### Controlling the density of ZrHfO4 (Cmmm) through the strain along [100] under uniaxial stress

The question is at which strain along [100] under uniaxial stress the density of ZrHfO4 (Cmmm) reaches 7.253 g/cm³, within 0.010 g/cm³. Calculations with PET-MAD-S 1.6 in UPET provide the answer. Only the settings 0, +1, +2 and +3 % can be examined, as the runs are restricted to these values.

Starting at 0 %, the calculation gives 7.274 g/cm³.

It is known that stretching a crystal usually lowers its density. As the result so far was too high, the search continued with +1 %, yielding 7.222 g/cm³. No available setting meets the target of 7.253 g/cm³ within the tolerance. It falls between the results of the adjacent settings 0 % and +1 %, of which 0 % comes closest with 7.274 g/cm³. Linear interpolation between them places the target at roughly +0.4 %.